The search concerned 11 crystals with the rock-salt structure. A maximum zone-centre phonon frequency without LO shift of 133.5 cm⁻¹, with a tolerance of 10.0 cm⁻¹, was to be found, and the candidates were calculated one at a time at the PBEsol level with VASP.

For each candidate, the volume per atom was determined in earlier calculations. These values are listed in the following table.

```
candidate  volume per atom (Å³)
SiSn                      21.73
InSb                      27.51
TaC                       10.97
SmBi                      33.28
CdO                       13.04
InC                       13.54
LaO                       16.50
LiI                       25.70
CsBr                      46.66
ZnO                        9.76
LiBr                      19.79
```

Earlier results for crystals with the rock-salt structure show that those with a larger volume per atom mostly have a lower maximum zone-centre phonon frequency without LO shift. This is used to guide the choice of candidates.

SiSn was calculated first, yielding a maximum zone-centre phonon frequency without LO shift of 201.9 cm⁻¹. Since the last result was too high, a candidate with a larger volume per atom was taken. For InSb (27.51 Å³), 107.8 cm⁻¹ was obtained. Drawing a straight line through the previous two results pointed to a volume per atom of about 25.93 Å³. Among those left, LiI (25.70 Å³) was closest. Its result was 161.3 cm⁻¹. The search was stopped after three runs. As follows from the results collected and the rule applied, the wanted crystal should have a volume per atom between 25.70 Å³ and 27.51 Å³. No candidate in this interval remains to be tried. Of the values obtained, 107.8 cm⁻¹ for InSb came closest to 133.5 cm⁻¹.